We want to find the biaxial strain in the (100) plane at which Ba2ZnN2 (I4/mmm) has a volume per atom of 20.993 Å³, with a tolerance of 0.040 Å³. To do this, we run PBEsol calculations in VASP at several settings. Keep in mind that the search is limited to the settings -3, -2, -1 and 0 %, because runs can only be carried out at these.

A first run at -1 % returns 21.526 Å³. The result so far is too high. Since stretching a crystal usually gives it more volume, the next setting should lie on the side that corrects this, so we ran -2 %, which gave 21.271 Å³.

From a linear estimate based on the last two runs, about -3.1 % should reach the target. The closest setting available is -3 %, giving 21.019 Å³. This result meets the target within the tolerance, so we stopped the search at this point.

Here are the same runs again as a table, in the order in which they were made.

| strain (%) | volume per atom (Å³) |
|---|---|
| -1 | 21.526 |
| -2 | 21.271 |
| -3 | 21.019 |